The pressure at which the volume per atom of MoSi2 (I4/mmm) equals 12.6 Å³, to within 0.1 Å³, is found by calculations in GPAW with SCAN. The set of settings for which results can be obtained is limited to 0, 5, 10 and 15 GPa.

First run: 10 GPa, result 12.8 Å³.

With the value too high, the next setting is chosen on the side indicated by physics: pressure lowers the volume per atom. This gives 15 GPa, with the result 12.5 Å³.

The tolerance is met, so no further run is needed.